### Setting the share of S replaced by P to hit a target density of states near the Fermi level for TaMoS4 (sheet)

To find the share of S replaced by P that gives TaMoS4 (sheet) a density of states near the Fermi level of 0.551 states/eV per atom (within 0.007 states/eV per atom), I ran VASP with PBE at several settings. The calculations can only be done at 0, 4.17, 6.25 and 12.5 %, so those are the values to pick from.

I started at 0 %. That gave 0.426 states/eV per atom. My first run was at an end of the range. The value came out too low. That leaves settings on one side only, so I moved to 6.25 %. It gives 0.492 states/eV per atom.

From the last two runs, a linear estimate gives roughly 11.8 %. So I ran 12.5 %, the nearest setting. That gave 0.556 states/eV per atom. This lies within the tolerance of the target. The search took three runs.